Which of these 10 crystals of four elements has a volume per atom of 26.473 Å³, give or take 0.600 Å³? One candidate at a time, PET-OMat-S calculations in UPET 0.3.1 answer that. The table lists the known mean atomic mass for each candidate.

```
candidate	structure	mean atomic mass (u)
KTi2FeO6	P4/mmm	28.67
Al2Ga3In3Sb8	P3m1	98.85
FeCo8Se6S2	I4/mmm	62.66
YAlAsP	R3m	55.45
La2AlGaNi8	P-6m2	70.34
Na6WPbO8	P2	41.06
CaZrCo2O6	P4/mmm	34.52
ZrHfMo2N4	P-6m2	64.71
Ti2Co3PtSi2	Pm	65.47
Ga2In5As3P4	R3m	75.87
```

The choice is guided by a trend seen in earlier results for crystals of four elements: a higher mean atomic mass mostly goes with a larger volume per atom.

1. I began with La2AlGaNi8 and got a volume per atom of 14.954 Å³.
2. That is too low, so a crystal with a higher mean atomic mass comes next: Al2Ga3In3Sb8, whose mean atomic mass is 98.85 u. It gives 32.512 Å³.
3. Since the result is above the target, I picked Ga2In5As3P4, with a lower mean atomic mass of 75.87 u, and got 26.202 Å³.

With that, the search is over, since this crystal meets the target within tolerance.